### Search among crystals that contain aluminium for a prescribed formation energy

Which of 13 crystals that contain aluminium has a formation energy of −1.613 eV/atom within 0.100 eV/atom? To answer this, the formation energy was calculated candidate by candidate using LDA in VASP.

Each candidate is listed below with its mean atomic mass, which was available before the search.

<table>
<tr><th>candidate</th><th>structure</th><th>mean atomic mass (u)</th></tr>
<tr><td>Al5W</td><td>P6_322</td><td>53.1</td></tr>
<tr><td>Al3InN4</td><td>Pm-3m</td><td>31.5</td></tr>
<tr><td>SrAl2PbO6</td><td>R32</td><td>44.5</td></tr>
<tr><td>Al2Co</td><td>Cmmm</td><td>37.6</td></tr>
<tr><td>AlGa4N5</td><td>R3m</td><td>37.6</td></tr>
<tr><td>AlGa2In2N5</td><td>R3m</td><td>46.6</td></tr>
<tr><td>Al3GaSb4</td><td>I-42m</td><td>79.7</td></tr>
<tr><td>Al2RhIr</td><td>P3m1</td><td>87.3</td></tr>
<tr><td>YAlO3</td><td>cubic perovskite</td><td>32.8</td></tr>
<tr><td>Y2ScAlGaIn3N8</td><td>Cm</td><td>48.5</td></tr>
<tr><td>Sc2AlGaO6</td><td>P-6m2</td><td>28.3</td></tr>
<tr><td>AlInTe3</td><td>P6_3/mmc</td><td>104.9</td></tr>
<tr><td>Al5GaN6</td><td>R3</td><td>24.1</td></tr>
</table>

Among crystals that contain aluminium, a higher mean atomic mass has mostly gone with a higher formation energy in earlier results, and the selection was made accordingly.

Starting with Al2RhIr, the formation energy comes out as −0.333 eV/atom. The result is too high. The next candidate, Al5W, has a lower mean atomic mass (53.1 u) and gives −0.173 eV/atom. Al5W moved the result away from the target. The mean atomic mass thus does not fully govern the outcome, and the search was continued. To lower the result, a candidate with a lower mean atomic mass was selected: Al5GaN6, with 24.1 u. It gives −1.586 eV/atom. This crystal is the one sought, and the search ends after three runs.